Goal: a band gap of 0.6 eV, within 0.1 eV, among 9 crystals of space group P-62m that contain selenium. Method PBE, program CP2K 2026.2, one crystal per run.

Formation energy for each candidate, from earlier calculations:

```
candidate	formation energy (eV/atom)
LiY3Se2S3	-1.5384
K5NaSe3	-0.9323
Rb5CuSe3	-0.8284
Na2OsSe4	-0.3136
K5LiSe3	-0.9990
Cs5NaSe3	-0.9411
Rb5AuSe3	-0.8337
Rb5NaSe3	-0.9173
Rb5AgSe3	-0.8415
```

Previous results for crystals of space group P-62m that contain selenium: higher formation energy, mostly smaller band gap. Used to order the candidates. The first candidate, Rb5NaSe3, gives 1.0 eV. Above target. The next candidate, Rb5CuSe3, has a higher formation energy of -0.8284 eV/atom and returns 0.3 eV. From the last two results, linearly, target at formation energy ≈ -0.8665 eV/atom. Rb5AgSe3 comes closest with -0.8415 eV/atom and gives 0.8 eV. Above target, so higher formation energy next: Rb5AuSe3, formation energy -0.8337 eV/atom, gives 0.6 eV. Accepted as the crystal looked for. Total: four runs.